### Which of the crystals of space group P4/mmm that contain fluorine has the density we are after?

The search is for one of 8 crystals of space group P4/mmm that contain fluorine with a density of 5.37 g/cm³, give or take 0.20 g/cm³. Each candidate is calculated in turn with PBE in the unnamed plane-wave code.

The mean atomic mass of every candidate is already known:

```
candidate  mean atomic mass (u)
Y3F                        71.4
NbBiF                     107.0
Be3CdF                     31.7
LiF                        13.0
PtF2                       77.7
ScTa3F                    121.4
LaScF2                     55.5
Y2HfF                      93.8
```

Earlier results for crystals of space group P4/mmm that contain fluorine offer a useful guide: those with a higher mean atomic mass mostly have a higher density as well. First up is PtF2, and its density is 8.31 g/cm³. The result is above the target, so we turn to a crystal with a lower mean atomic mass, namely LaScF2 (55.5 u), which gives 5.29 g/cm³. With this result, the search is over: this is the crystal we wanted, found after two runs.